## Finding a wanted band gap among crystals of three elements

Among 13 crystals of three elements, I look for one with a band gap of 0.69 eV, allowing 0.09 eV either way. Each candidate is calculated separately with LDA in CP2K 2026.2. The geometries were fixed in advance by a relaxation with PBEsol, and these calculations used them as they were. I do not need to calculate the mean atomic mass. It is known for all candidates and listed here.

```
candidate  structure  mean atomic mass (u)
Al3InAs4          Pm                    62
GeSn3O8         C2/m                    46
Mn2ZnS3         Immm                    45
ScGa3O6        P-3m1                    35
Ga2InN3         P3m1                    49
AlMoGe        P3_212                    65
Ga3AlAs4        Pmm2                    67
Ti2CrN3         Immm                    32
ScGaO3           R3c                    33
Mg2ZnO3       I4/mmm                    27
Mn3AgN         P-4m2                    57
K3CrF6         Fm-3m                    28
InCuSe2        I-42d                    84
```

For crystals of three elements, earlier results suggest that the band gap is mostly smaller where the mean atomic mass is higher. I let this guide the search.

1. My first calculation is for Mn3AgN, and it gives 0.00 eV.
2. Since the value is too low, I choose a crystal with a lower mean atomic mass, namely GeSn3O8 at 46 u. Its result is 0.66 eV.

That matches the target of 0.69 eV, and I stop after two runs.